The aim is to find, among 8 films that contain bromine, a crystal whose minimum direct gap is 1.30 eV to within 0.10 eV. Candidates are calculated one after another using LDA in VASP 6.6.1. The table below lists the mean nearest-neighbour distance of each candidate, taken from previous calculations.

| candidate | crystal structure | film | mean nearest-neighbour distance (Å) |
|---|---|---|---|
| CsPbBr3(010) | Pnma | 4.5 Å | 2.9790 |
| RbBr(110) | CsCl type | 16.8 Å | 3.4201 |
| Si3Br(0001) | – | 10 Å, H-capped, Br at the surface | 2.2805 |
| Na4Br2O(001) | I4/mmm | 7.3 Å | 2.4587 |
| BaSrCuBrO2(11-20) | R3m | 6.1 Å | 2.1769 |
| Li5Br2Cl3(11-20) | R-3m | 5.4 Å | 2.4558 |
| MgSn2Br6(10-10) | P-31m | 18.2 Å | 2.6946 |
| K2BrCl(11-20) | R-3m | 6.6 Å | 3.0470 |

In earlier results for films that contain bromine, the mean nearest-neighbour distance and the minimum direct gap mostly rise together, so that a larger mean nearest-neighbour distance tends to accompany a larger minimum direct gap. This informs the choice of candidate. Li5Br2Cl3(11-20) is calculated first. Its minimum direct gap is 4.15 eV. The result is too high, so a crystal with a smaller mean nearest-neighbour distance is taken next: BaSrCuBrO2(11-20), with a mean nearest-neighbour distance of 2.1769 Å. It gives 1.33 eV. Since the value is sufficiently close to the target of 1.30 eV, this is the crystal that was being looked for. The search required two runs.